The task is to pick out, from 10 crystals of four elements, a crystal whose density is 5.4 g/cm³ within 0.1 g/cm³. Each candidate is calculated in turn with Stillinger-Weber, using LAMMPS.

Here are the candidates with their mean atomic masses, which are known in advance:

| candidate | mean atomic mass (u) |
|---|---|
| Zn2Hg4Te3S3 (Pm) | 118 |
| Cd2Hg2SeS3 (P3m1) | 100 |
| CdHgSeS (R3m) | 106 |
| ZnHg4Se3S2 (Imm2) | 117 |
| Cd6Te2SeS3 (Cm) | 92 |
| Zn2Hg2Te3S (Pm) | 118 |
| Cd4Te2SeS (Pmm2) | 102 |
| ZnCd3HgS5 (Cm) | 76 |
| Zn3HgTe3Se (Cm) | 107 |
| ZnCdHgTe3 (Cc) | 127 |

Among crystals of four elements, a higher mean atomic mass has mostly gone with a higher density in earlier results. That helped decide which candidate to try.

The first calculation, for ZnHg4Se3S2, gave 7.5 g/cm³.

Since the result is above the target, I moved to a lower mean atomic mass and took ZnCd3HgS5 (76 u), which gave 5.3 g/cm³.

Since that is close enough to 5.4 g/cm³, this crystal is the one the search was meant to find, and the search ends after two runs.